Finding the strain along [0001] under uniaxial stress that sets the density of MgCdSn2O6 (R3)

For MgCdSn2O6 (R3), the strain along [0001] under uniaxial stress is changed until the density is 6.41 g/cm³, within 0.01 g/cm³. All runs are done with PET-OMAD-S+D3(BJ) in UPET. Only the values 0, +1.5, +3 and +4.5 % can be sampled in the calculations.

The starting point is 0 %. It gives 6.58 g/cm³. The last value was too high. It is known that stretching a crystal usually lowers its density. This points to +1.5 % as the next setting. The run gave 6.52 g/cm³. A linear estimate from the last two runs puts the target near +4.2 %. The closest setting is +4.5 %. It gives 6.41 g/cm³. This result lies close enough to the target of 6.41 g/cm³. The search stops after three runs.